For SrWO4 (I4_1/a), which biaxial strain in the (001) plane gives a band gap of 6.333 eV, within 0.006 eV? Each run is an HSE06@PBE calculation in GPAW. The crystal structures were relaxed beforehand with a different method, r2SCAN. The calculations can be done at -4.5, -3, -1.5 and 0 % and at no other setting.

A first calculation at 0 % yields 6.252 eV. A value that is too low at an end setting leaves one direction open. The search takes that direction. −3 % gives 6.331 eV. The tolerance is met. The search stops here.